Among 12 crystals that contain gallium, the search looks for a mean nearest-neighbour distance of 2.71 Å, within 0.04 Å. Each candidate receives its own calculation with PBEsol in VASP. For every candidate, the mean atomic mass is already known and appears in the table.

| candidate | mean atomic mass (u) |
|---|---|
| GaIr2Ge (Pmc2_1) | 131.7 |
| Al2GaIn3N6 (Cm) | 46.0 |
| AlGaIn3Sb5 (R3m) | 105.0 |
| Y2GaInN4 (R3m) | 52.3 |
| ScGaSiGeO7 (P1) | 29.8 |
| YGaSn (P-62m) | 92.4 |
| Ga3SbAsP (Pm) | 72.8 |
| Ba2TaGaN4 (P4mm) | 72.7 |
| ScGaAg2 (Heusler) | 82.6 |
| Sc6Al3Ga2BN12 (P31m) | 27.9 |
| YGa6 (Pm-3m) | 72.5 |
| Al4Ga5InSb10 (Pm) | 89.4 |

The search relies on a trend from earlier results for crystals that contain gallium: where the mean atomic mass is higher, the mean nearest-neighbour distance is mostly larger as well. A calculation for Al2GaIn3N6, the first candidate, gives a mean nearest-neighbour distance of 1.96 Å. That is too low, so the next candidate has a higher mean atomic mass: AlGaIn3Sb5, with a mean atomic mass of 105.0 u. It gives 2.72 Å. With this match, the search concludes after two runs.